10 crystals that contain carbon are candidates. Goal: basal-plane Drude plasma energy 5.42 eV within 0.10 eV. The basal-plane Drude plasma energy of each is computed in turn with r2SCAN in the unnamed code. For each candidate, the volume per atom is already available from earlier calculations. Values are listed below.

```
candidate,volume per atom (Å³)
Hf3C2 (R-3m),14.901
TaWC2 (P3m1),13.331
Hf2TiC2N (P3m1),11.494
Sc2AlC2 (I4/mmm),13.763
LaRh2B2C (I4/mmm),12.963
Hf2CO (P-3m1),12.183
ReC2 (P6_3/mmc),9.674
Nb3C2 (P-3m1),13.084
Ti2CO (R-3m),9.989
AlWCN (P3m1),11.817
```

The choice relies on earlier results for crystals that contain carbon: where the volume per atom is larger, the basal-plane Drude plasma energy is mostly lower.

1. First candidate: ReC2. Its basal-plane Drude plasma energy is 7.31 eV.
2. A candidate with a larger volume per atom should bring the value down. The next one is AlWCN, whose volume per atom is 11.817 Å³, and it gives 3.04 eV.
3. That is too low. Next comes a crystal with a smaller volume per atom: Ti2CO, at 9.989 Å³. It gives 6.60 eV.
4. Above target. Hf2TiC2N, whose volume per atom is larger at 11.494 Å³, gives 5.39 eV.

This is the crystal that was sought. The search ends.